The goal is the biaxial strain in the (0001) plane at which Ge4PbTe2Se3 (R3m) has a mean nearest-neighbour distance of 2.8504 Å, to within 0.0030 Å. Runs use optB88-vdW in CP2K. Runs are only possible at the settings -1.2, 0, +1.2 and +2.4 %.

The first run, at 0 %, gives 2.8313 Å.

The current result is too low, and stretching a crystal usually moves its atoms apart. The search therefore moves to +1.2 % and obtains 2.8492 Å.

This meets the target of 2.8504 Å within tolerance, and the search ends after two runs in total.